The question is at which share of Ca replaced by Sn the density of Ca2Ta2O7 (Fd-3m) reaches 7.535 g/cm³, within 0.070 g/cm³. Calculations with PBEsol in VASP answer it. Only the settings 0, 25, 50, 75 and 100 % are available for runs.

At 100 % the result is 7.916 g/cm³. The opening run used the extreme setting at one end. Its value lay above the target. The remaining candidates all lie on one side of it. Of these, 75 % comes next. It yields 7.580 g/cm³. The result matches the target of 7.535 g/cm³ within the tolerance. The search stops after two runs.